At which biaxial strain in the (001) plane does the minimum direct gap of CdSn3O4 (C2/m) reach 1.06 eV, within 0.01 eV? LDA calculations in CP2K answer this. Structures were relaxed beforehand with rev-vdW-DF2. Calculations are limited to the settings 0, +1.2, +2.4 and +3.6 %.

We start at 0 % and obtain 0.98 eV. Since the first run, at an extreme setting, came out too low, the search can only move in one direction. +2.4 % is next and yields 1.04 eV. A straight line through the last two results points to roughly +3.2 %. We take +3.6 %, the nearest setting available, and get 1.09 eV. The search ends without a match. +2.4 % and +3.6 % are adjacent settings whose results bracket 1.06 eV, but neither is within the tolerance. Closest: +2.4 %, giving 1.04 eV. A straight line between the two reaches the target near +2.9 %.